The aim of this series of runs is to find the strain along [11-20] under uniaxial stress at which the mean nearest-neighbour distance of GaAs (wurtzite) reaches 2.4462 Å, within 0.0009 Å. Each run is a bond-order calculation in LAMMPS 22 Jul 2025. Runs can be carried out at -2.25, -1.5, -0.75 and 0 % and at no other settings.

A first calculation at 0 % returns 2.4526 Å.

The result up to here was too high. Given that stretching a crystal usually moves its atoms apart, the appropriate next setting was -1.5 %, and it gave 2.4408 Å.

According to a linear estimate based on the last two runs, the target is reached at about -0.81 %. The nearest available setting is -0.75 %, where the result is 2.4465 Å.

The result falls within the tolerance around the target 2.4462 Å, which ended the search after three runs.